**Which biaxial strain in the (0001) plane gives ZnS (wurtzite) the wanted volume per atom**

Here is how I found the biaxial strain in the (0001) plane at which ZnS (wurtzite) has a volume per atom of 20.586 Å³, to within 0.060 Å³. All runs were done with PBE in SIESTA. The settings open to us are -2.4, -1.2, 0, +1.2 and +2.4 %, and no other values can be run.

My starting point was 0 %, and the result there was 19.991 Å³.
The value so far was too low, and since stretching a crystal usually gives it more volume, the next setting had to lie on the side that corrects this. I chose +2.4 %, which gave 20.622 Å³.
Since this lies within the tolerance, the search was complete after two runs.